We look for the pressure that brings the lattice parameter c of HfSe2 (P4_2/nmc) to 6.731 Å, to within 0.004 Å, with PBE calculations run in VASP. Runs can be done only at 0, 0.5, 1, 1.5 and 2 GPa.

The first run, at 0 GPa, gives 6.750 Å.

The value so far is too high. Since pressure usually shortens the lattice parameters, the next setting is 1 GPa, which gives 6.713 Å.

A linear estimate based on the last two runs gives about 0.51 GPa. The closest setting available is 0.5 GPa, with 6.731 Å.

The result is close enough to 6.731 Å, and the search ends here.